Which strain along [0001] under uniaxial stress gives CuAuSn2 (P-3m1) a Fermi velocity of 11.39 ×10⁵ m/s, within 0.02 ×10⁵ m/s? This is determined with LDA in VASP. Runs are possible only at the following settings: -3, -1.5, 0, +1.5 and +3 %.

First run at 0 %: 11.51 ×10⁵ m/s.

Too high. With one run the direction is unknown, so a second run is made at +1.5 %: 11.39 ×10⁵ m/s. This is within the tolerance. The search is complete after two runs.